Here the search runs over 13 crystals of space group P4/mmm: the aim is a longitudinal speed of sound of 4.77 km/s, within 0.10 km/s, and each candidate is calculated on its own with SevenNet-0 in SevenNet 0.13.0. For each candidate, the volume per atom has already been calculated. Those values are as follows.

| candidate | volume per atom (Å³) |
|---|---|
| HfGeN2 | 11.8 |
| Ca2VFeO6 | 11.5 |
| BaSr2Nb3O9 | 13.9 |
| MgZnTe2 | 25.5 |
| KLaZr2O6 | 14.6 |
| Zr2Hf2O | 18.3 |
| K2ZnCdF6 | 16.1 |
| CaSnSO2 | 16.7 |
| CaTe3 | 32.7 |
| Mg6ZnSn | 21.6 |
| Al4Ni3Ru | 12.5 |
| La3Al2FeO9 | 11.5 |
| HfTaO4 | 10.7 |

Among crystals of space group P4/mmm, a larger volume per atom has usually gone together with a lower longitudinal speed of sound. That pattern steers the search.

We start with MgZnTe2, which gives 3.99 km/s. That is too low, so the next candidate should have a smaller volume per atom: Mg6ZnSn, with 21.6 Å³. It gives 4.02 km/s. Since the value is below the target, a crystal with a smaller volume per atom comes next. Zr2Hf2O, whose volume per atom is 18.3 Å³, yields 4.79 km/s. This is the crystal being sought, so the search ends here.